### Locating a chosen longitudinal speed of sound within crystals that contain ruthenium

This section describes how I searched 14 crystals that contain ruthenium for a longitudinal speed of sound of 5.71 km/s (within 0.10 km/s), computing the longitudinal speed of sound for each candidate in turn with SevenNet-0 in SevenNet.

I used the already known mean atomic masses of the candidates, collected in the following table.

| candidate | mean atomic mass (u) |
|---|---|
| Co3Ni5Ru2 (P-6m2) | 67 |
| BaSrRu2O6 (Imm2) | 52 |
| Al2FeRu (P4/mmm) | 53 |
| IrRuSiGe (Pmn2_1) | 99 |
| ZrTi2RuO8 (Immm) | 35 |
| Sc2AlRuO6 (R3) | 31 |
| Fe2RuBiO6 (R3) | 52 |
| Co2Cu4PtRu (P4mm) | 84 |
| BaSrRu2O6 (Fm-3m) | 52 |
| TaVRu2O8 (Cmm2) | 47 |
| Co3Ni3Ru2 (P4mm) | 69 |
| NiPdPtRu (Pmmm) | 115 |
| Ba2RuSnO6 (Fm-3m) | 59 |
| NiRuSi2 (Pmn2_1) | 54 |

Earlier results for crystals that contain ruthenium show that those with a higher mean atomic mass mostly have a lower longitudinal speed of sound. I used this to guide the choice of the next candidate.

1. Starting with IrRuSiGe, I obtain 4.54 km/s.
2. Since the result falls short of the target, the next candidate has a lower mean atomic mass. I took Co3Ni3Ru2 (69 u) and obtained 5.57 km/s.
3. Linearly, the last two results suggest a mean atomic mass of roughly 65 u. The nearest remaining candidate, Co3Ni5Ru2 (67 u), gives 5.54 km/s.
4. The result for Co3Ni5Ru2 moved away from the target, contrary to the rule of thumb, so the mean atomic mass is clearly not the only factor. I continued the search from here. To raise the result, I turned to Ba2RuSnO6, which has a lower mean atomic mass of 59 u. Its result is 5.68 km/s.

This crystal is therefore the one I was looking for.